For Na3Sb (P6_3/mmc) I looked for the biaxial strain in the (0001) plane that gives a density of 2.72 g/cm³, accepting a deviation of up to 0.01 g/cm³. The calculations were done with PBEsol in VASP 6.6.1. The settings open to me are -0.8, 0, +0.8 and +1.6 %. Nothing in between can be run.

The first run, at 0 %, gives 2.76 g/cm³.

The value so far is too high. Since stretching a crystal usually lowers its density, I moved to +0.8 %, which gave 2.72 g/cm³.

That is within tolerance, so I stopped there.